**Finding the pressure at which TaSbAs2Cl2 (P3m1) attains a target density of states near the Fermi level**

Calculations with CP2K at the PBE level were used to find the pressure for which the density of states near the Fermi level of TaSbAs2Cl2 (P3m1) lies within 0.004 states/eV per atom of 0.746 states/eV per atom. I took the structures from an earlier relaxation with PBE+D3(BJ). I could run the calculations only at the following settings: 0, 2, 4 and 8 GPa.

A first run at 0 GPa resulted in 0.772 states/eV per atom. At the extreme setting used first, the result came out too high. This left settings on one side only, and the following run, at 2 GPa, gave 0.758 states/eV per atom. From a straight line through the previous two runs, I estimated about 3.7 GPa. The nearest setting available was 4 GPa, where the value came out as 0.747 states/eV per atom. This falls within the tolerance, and the search was complete.